At what pressure does ZrSi2O6 (C222) attain a change in volume per atom of −2.743 %, to within 0.200 %? Calculations with r2SCAN in the unnamed code are used to answer this. Within this study, a crystal can be evaluated at 1.5, 3, 4.5 and 6 GPa only.

Starting at 4.5 GPa, one obtains −4.275 %. As the result falls short of the target and its dependence on the setting is not yet known, a second point is taken at 1.5 GPa, which gives −1.416 %. A straight line through the last two results reaches the target at about 2.9 GPa. The nearest available setting, 3 GPa, gives −2.838 %. This value satisfies the tolerance, and the search therefore ends.